Which of 13 crystals that contain bismuth has a formation energy of −2.21 eV/atom, within 0.08 eV/atom? The formation energy is calculated for one candidate at a time, with PBE+D3(BJ) in GPAW.

The mean atomic mass is already available for each candidate. It is shown in the table.

| candidate | mean atomic mass (u) |
|---|---|
| Bi2Sb6Te10SeS (Pm) | 127 |
| AuBiAsCl (R3m) | 129 |
| BiTe (zinc blende) | 168 |
| TaBi2Se3 (P3m1) | 139 |
| AgBiSCl2 (Cmcm) | 84 |
| ScIn2Bi2As (P-6m2) | 128 |
| BiSbSe2Cl2 (P2_1/m) | 93 |
| BiSbS3 (R3m) | 85 |
| TiBiO3 (R-3) | 61 |
| Bi4TeSe4O (Cm) | 130 |
| Si3Bi2O9 (P6_3/m) | 46 |
| Bi7AsS4 (P3m1) | 139 |
| NbBiBr8 (C2/m) | 94 |

Earlier results for crystals that contain bismuth suggest a rule. A higher mean atomic mass mostly comes with a higher formation energy. Candidates were chosen with this in mind.

1. First, AuBiAsCl is tried. It gives a formation energy of −0.02 eV/atom.
2. The value is too high. The search moves to a lower mean atomic mass. Si3Bi2O9, with 46 u, gives −2.24 eV/atom.

This is the crystal that was looked for. No further crystals were checked.